### Determination of the share of Li replaced by Na that yields a prescribed density in LiF (rock salt)

At which share of Li replaced by Na does the density of LiF (rock salt) come to 2.742 g/cm³, within 0.005 g/cm³? This is determined below with PBEsol in VASP 6.6.1. The settings considered here are restricted to 0, 12.5, 62.5, 75 and 100 %.

At 12.5 %, a value of 2.689 g/cm³ is obtained. The value is too low. To determine which way the setting should be changed, a further run is performed at 75 %, which gives 2.739 g/cm³. With this value, the target of 2.742 g/cm³ is met within the tolerance, so the search was ended after two runs.